Among 13 crystals that contain oxygen, the aim was to find one whose longitudinal speed of sound is 5.130 km/s, give or take 0.100 km/s. Each candidate was calculated in turn with r2SCAN+D3(BJ), using the unnamed plane-wave code.

From earlier calculations, the mean nearest-neighbour distance of each candidate is as follows:

| candidate | structure | mean nearest-neighbour distance (Å) |
|---|---|---|
| Ba2TaAlO6 | Fm-3m | 2.141 |
| Lu2O3 | R-3 | 2.169 |
| Sc3ZnGaCdO8 | R3m | 2.032 |
| HfGeO4 | Cmmm | 1.927 |
| ScZn2Ga3O8 | R-3m | 1.983 |
| Sr3LiTaO6 | R-3c | 2.147 |
| GaInCu2O4 | P-3m1 | 1.897 |
| Mg2TiSiO6 | R3 | 1.848 |
| Na2TaNbO6 | R3 | 1.987 |
| TiCd2SiO6 | Fm-3m | 1.950 |
| La2ReO5 | P4/n | 2.090 |
| Ba2TiSiO6 | Fm-3m | 2.048 |
| YBiS2O | P4/nmm | 2.457 |

Within crystals that contain oxygen, earlier results point to a lower longitudinal speed of sound for those with a larger mean nearest-neighbour distance in most cases, so I used that as a guide. The first candidate was Ba2TaAlO6, with a longitudinal speed of sound of 6.550 km/s. Being above the target, this pointed towards a larger mean nearest-neighbour distance, so I took Lu2O3 next, with a mean nearest-neighbour distance of 2.169 Å, and got 5.077 km/s. This crystal fits the target, so no further candidates needed checking.